At which biaxial strain in the (001) plane does the density of FeNiPdPt (Pmmm) come to 12.39 g/cm³, within a tolerance of 0.02 g/cm³? Calculations with MACE-MPA-0, carried out in MACE, are used to answer this. Runs were possible at 0, +1, +2 and +3 % only, and the discussion below is confined to these settings.

The first calculation, at 0 %, gives 12.60 g/cm³.

At +1 %, the calculation gives 12.49 g/cm³. This setting was selected because the preceding value was too high and because stretching a crystal usually lowers its density.

A linear estimate based on the last two runs places the target near +1.9 %. The closest setting that can be used is +2 %, and there the result is 12.39 g/cm³.

With this result, the target of 12.39 g/cm³ is met within the tolerance, and the search concludes after three runs.